At which strain along [0001] under uniaxial stress does the volume per atom of Al2AsP (R3m) come to 22.04 Å³, within 0.01 Å³? I tried to answer this with MACE-MPA-0 calculations in MACE 0.3.16. I could only run the calculations at -0.5, 0, +0.5 and +1 %, so the answer has to come from those settings.

The first calculation, at 0 %, comes out at 21.93 Å³. So far the value was too low. It is well established that stretching a crystal usually gives it more volume, so the next setting to try was +0.5 %, and it gave 21.98 Å³.

A straight line through the last two runs reaches the target at about +1.10 %. The nearest setting available is +1 %, and it gives 22.04 Å³. Since this is within the tolerance, there was no need for another run.